This section determines the biaxial strain in the (110) plane that brings the volume per atom of NiRhMo6 (Pm-3) to 14.391 Å³, to within 0.020 Å³, using PET-OMAD-S as implemented in UPET 0.3.1. Calculations are available only at the settings -1, 0, +1 and +2 %.

The first run, at 0 %, gives 14.542 Å³.

At this stage the value was too high. It is known that stretching a crystal usually gives it more volume. The search therefore turned to -1 %, and the result was 14.399 Å³.

This meets the target of 14.391 Å³ within the tolerance, and the search concludes after two runs.